Using UPET with PET-OMAD-S, we search for the biaxial strain in the (0001) plane that brings the strain normal to the plane of LuRe6Sn6 (P6/mmm) to 1.60 % within 0.20 %. No setting other than -2.4, -1.2, +1.2 and +2.4 % can be sampled.

The search begins at -1.2 %, with a result of 0.76 %. The value obtained so far is too low. It is known that a crystal that is stretched in a plane usually gets thinner across it, so the search moves to -2.4 % and obtains 1.64 %. This lies within the tolerance, and the search ends after two runs.